This entry seeks the biaxial strain in the (001) plane at which Al2AsP (P-4m2) has a volume per atom of 22.1 Å³. A deviation of 0.1 Å³ is accepted. The runs use PET-MAD-S 1.6 in UPET 0.3.1. The permitted settings are -1, 0, +1 and +2 %. Runs at other settings are not possible.

Starting at 0 % gives a value of 21.7 Å³.

The value so far is too low. It is known that stretching a crystal usually gives it more volume. The next setting is chosen on the side this points to. That setting is +1 %. It gives 21.9 Å³.

The last two runs define a straight line. It meets the target at about +2.0 %. At +2 %, the nearest setting, the value is 22.1 Å³.

The result matches the target of 22.1 Å³ within the tolerance. The search stops after three runs.